## Searching over the share of Ge replaced by C for a wanted lattice parameter b in Si5Ge6Pb (Cm)

The target for Si5Ge6Pb (Cm) is a lattice parameter b of 3.747 Å, within 0.040 Å. The setting to find is the share of Ge replaced by C, and PET-MAD-S 1.6 calculations in UPET are used for it. The choice is limited to 0, 33.3, 50, 83.3 and 100 %. Settings in between can't be run.

A first run at 50 % comes out at 3.505 Å.

The value is below the target. To see which way the setting acts, we try 100 % and get 3.176 Å.

Going by a straight line through the last two results, the target should be near 13 %. At 0 %, the nearest setting, we get 4.003 Å.

The last two runs, joined by a straight line, point to about 31 %. So the next run is at 33.3 %, the nearest setting available, and it gives 3.726 Å.

That matches 3.747 Å within the tolerance, so no more runs are needed.